At which thickness of a film with (10-10) faces does the band gap of Ca2PbF6 (P-3m1) come to 4.02 eV, within a tolerance of 0.04 eV? Calculations with PBE, carried out in GPAW 26.7.0, are used to answer this. Runs were possible at 3.5, 7, 10.4 and 13.9 Å only, and the discussion below is confined to these settings.

The first calculation, at 10.4 Å, gives 4.64 eV. Because the value is too high and one run does not show which way to move, a second setting, 13.9 Å, is tried. The result there is 4.73 eV. Because the direction of the last step was wrong, the following run is placed at 3.5 Å, on the other side, and yields 4.00 eV. The deviation from the target is within the tolerance. The search is accordingly complete after three runs.